The question is which biaxial strain in the (100) plane brings the mean nearest-neighbour distance of Hg5TeS4 (I-4m2) to 2.5787 Å, within 0.0007 Å. Calculations with Stillinger-Weber in LAMMPS answer it. Runs are possible only at 0, +1, +2 and +3 %.

The first run, at 0 %, gives 2.5656 Å. The value so far is too low. It is known that stretching a crystal usually moves its atoms apart. This points to +2 %. The run there gave 2.5740 Å. A straight line through the last two runs reaches the target near +3.1 %. The nearest available setting is +3 %. It gives 2.5789 Å. This is close enough to 2.5787 Å. The search is complete.